In this exercise we ask at which biaxial strain in the (0001) plane the volume per atom of HgPt2Te3 (P-3m1) reaches 25.202 Å³, within 0.040 Å³. We answer it with r2SCAN calculations in VASP. The available settings are limited to -3, -2, -1 and 0 %.

We start at 0 %. The result is 25.417 Å³. The current value is too high, and stretching a crystal usually gives it more volume. Both together point to −1 % as the next setting. Running it gives 25.191 Å³. The result falls within the tolerance, so the search is finished after two runs.